At which pressure does the lattice parameter a of GaAlP2 (P3m1) come to 3.7605 Å, within 0.0050 Å? This is found out here by a series of calculations with SCAN, carried out in GPAW. It should be kept in mind that runs are possible at 0, 2, 4 and 8 GPa and at no other settings.

The search is started at 0 GPa, where 3.8596 Å is obtained. So far the result is too high. It is known that pressure usually shortens the lattice parameters. Accordingly, 2 GPa is tried next, and 3.8322 Å is obtained. From the last two runs, a straight line gives about 7.2 GPa for the target. The closest available setting, 8 GPa, is chosen, and 3.7634 Å is found. The difference from the target, 3.7605 Å, is now within the tolerance, so the search can be ended.